Adjusting share of In replaced by Al to reach a chosen estimated Vickers hardness in In8Sb7As (Fmm2)

Calculations with PET-OMAD-S in UPET were used to find the share of In replaced by Al that brought the estimated Vickers hardness of In8Sb7As (Fmm2) to 4.51 GPa, within 0.06 GPa. Only the settings 25, 50, 87.5 and 100 % were available for runs.

The first run, at 50 %, gave 3.54 GPa. Too low. With only one point the direction was not known, so a second run followed at 87.5 %, giving 4.20 GPa. The last step went the right way but not far enough, so the next run was at 100 %, further on. It gave 4.48 GPa. Target reached at 100 % with 4.48 GPa, after three runs.